At which biaxial strain in the (110) plane does the mean nearest-neighbour distance of ScB12 (Fm-3m) come to 1.748 Å, to within 0.001 Å? Calculations with PBEsol in GPAW are used to answer this. Calculations are available only at the following settings: -2.25, -1.5, -0.75 and 0 %.

Starting at 0 %, the value obtained is 1.765 Å.

So far the result is too high. It is known that stretching a crystal usually moves its atoms apart. The search therefore moves to -0.75 %, which yields 1.756 Å.

A linear estimate based on the last two results places the target near -1.42 %. The closest setting that can be used is -1.5 %, and it yields 1.748 Å.

This value meets the target of 1.748 Å within the tolerance, which concludes the search.